### Biaxial strain in the (001) plane required for a specified mean nearest-neighbour distance in CoNiSi4 (C2/m)

Objective: find the biaxial strain in the (001) plane at which the mean nearest-neighbour distance of CoNiSi4 (C2/m) reaches 2.2870 Å, within 0.0010 Å. Method: LDA calculations in VASP. The set of permitted settings is 0, +1, +2 and +3 %. Runs outside this set are not possible.

At +3 %, the first result is 2.3013 Å.
The current value is too high. Since stretching a crystal usually moves its atoms apart, the next run uses +2 %. It gives 2.2940 Å.
The last two runs, joined by a straight line, give an estimate of about +1.0 %. The next run is at +1 %, the nearest setting available, and gives 2.2874 Å.
The target of 2.2870 Å is met within tolerance, and the search stops here.